The aim is a band gap of 4.032 eV (tolerance 0.004 eV) for Ba3AsPO8 (R3m), to be reached by adjusting the strain along [0001] under uniaxial stress. All runs are carried out with VASP at the PBE level. No settings other than 0, +1.5, +3 and +4.5 % are available for runs.

The initial run is carried out at 0 % and gives 4.120 eV. The first run was made at an extreme of the available settings, and the value obtained was too high. Only the settings on one side therefore remain, and +3 % is taken next. It gives 4.062 eV. A straight line through the last two runs reaches the target at about +4.6 %. The nearest available setting, +4.5 %, gives 4.032 eV. The target of 4.032 eV is thus reached within the tolerance, and the search ends here.